GaBP2 (R3m): steering its minimum direct gap with the biaxial strain in the (0001) plane

Which biaxial strain in the (0001) plane brings the minimum direct gap of GaBP2 (R3m) to 1.221 eV, give or take 0.010 eV? Runs with r2SCAN+rVV10 in VASP settle it. The atomic positions and cell shapes were taken from PBE+D3(BJ) relaxations done beforehand. The available runs cover 0, +1, +2 and +3 % and nothing in between.

Starting from 0 %, the calculation gives 1.489 eV. An extreme setting was tried first, and the result was too high. The settings on the far side of it do not exist, so the search turns to +1 %. This run gives 1.401 eV.

Treating the change between the last two runs as linear, we expect the target near +3.0 %. The run at +3 %, the nearest available, gives 1.222 eV. This lies close enough to the target to end the search.